Calculations with SevenNet, using SevenNet-l3i5+D3(BJ), are employed to determine the biaxial strain in the (0001) plane at which the density of Na3LiS4 (P-3m1) equals 2.22 g/cm³ to within 0.01 g/cm³. Calculations are, however, available only at -2.4, -1.2, 0, +1.2 and +2.4 %, so the answer must be drawn from these settings alone.

At 0 %, the calculation yields 2.18 g/cm³.

Because stretching a crystal usually lowers its density, a value that is too low indicates which side of the range to explore. The next run, at -2.4 %, yields 2.26 g/cm³.

A linear estimate from the last two points places the target near -1.2 %, so the next run is at -1.2 %, the closest setting available. It gives 2.22 g/cm³.

The target of 2.22 g/cm³ is thereby met to within the tolerance, and the search stops here.

The calculations just described are summarised, run by run and in the order performed, in the following table.

```
strain (%)  density (g/cm³)
0                      2.18
-2.4                   2.26
-1.2                   2.22
```